The question is which of 14 crystals of space group Pc that contain nitrogen has a band gap of 3.502 eV within 0.100 eV. To answer it, we calculate the band gap with PBEsol in Quantum ESPRESSO 7.5, taking the candidates one by one.

As a guide, the following table gives the known mean atomic mass of each candidate.

| candidate | mean atomic mass (u) |
|---|---|
| Mg2SiGeN4 | 26 |
| Nb4SbAsN2 | 75 |
| MgZnSi2N4 | 25 |
| Mg2SiSnN4 | 31 |
| AlGaIn2N4 | 48 |
| GaInAsN | 68 |
| HfWN2O2 | 70 |
| AlIn3N4 | 53 |
| ZrWN2O2 | 56 |
| ZrHf2BCN | 81 |
| Zn2GeSnN4 | 47 |
| TaNbN2 | 75 |
| ScGaInN3 | 45 |
| ScIn3N4 | 56 |

Earlier results for crystals of space group Pc that contain nitrogen show that those with a higher mean atomic mass mostly have a smaller band gap, and this guides our choice among the candidates. Beginning with Mg2SiSnN4, we find a band gap of 2.320 eV. To raise the result, a candidate with a lower mean atomic mass is selected: MgZnSi2N4 (25 u), giving 3.500 eV. This crystal thus meets the target of 3.502 eV within the tolerance, and the search is complete after two runs.